The aim was to find the biaxial strain in the (001) plane at which the mean nearest-neighbour distance of Sr2ZrRuO6 (I4/m) reached 2.1431 Å, within 0.0020 Å. This was determined by calculations with PBEsol in Quantum ESPRESSO. The available settings were limited to 0, +1.5, +3 and +4.5 %, and no runs were made at other values.

Starting at 0 %, the calculation returned 2.1090 Å. The value so far was too low. Since stretching a crystal usually moves its atoms apart, the next run used +1.5 %, which gave 2.1189 Å.

From the last two runs, a linear estimate placed the target at roughly +5.2 %. The nearest setting available was +4.5 %, which gave 2.1421 Å. This lay within the tolerance, and no further settings were tried.